## Tuning the median optical transition energy of SnS2 (P6_3mc) by strain along [11-20] under uniaxial stress

Target: median optical transition energy of SnS2 (P6_3mc) equal to 6.727 eV ± 0.007 eV, varying the strain along [11-20] under uniaxial stress. Method: HSE06+D3, run in VASP. Runs can be performed at -2, -1, 0, +1 and +2 %, and at no other setting.

At 0 % the calculation yields 6.754 eV. The value exceeds the target, and the direction of the dependence is not yet known. A second run at +1 % gives 6.724 eV.

With this result the target of 6.727 eV is reached within the tolerance, and the search stops. By interpolation, the setting for exactly 6.727 eV is about +0.90 %.